For TiMoC (P3m1), the strain along [0001] under uniaxial stress was varied to bring the Fermi velocity to 1.98 ×10⁵ m/s, within 0.01 ×10⁵ m/s. Each run was a PBE calculation in CP2K 2026.2. Runs were possible only at the settings -0.5, 0, +0.5 and +1 %, so the calculations were limited to these values.

At -0.5 %, the first calculation gave 2.07 ×10⁵ m/s. Since the first run had been at the end of the available settings and its value was too high, the remaining candidates all lay on one side. Running +0.5 % next gave 1.98 ×10⁵ m/s. This met the target of 1.98 ×10⁵ m/s within the tolerance, so the search was complete.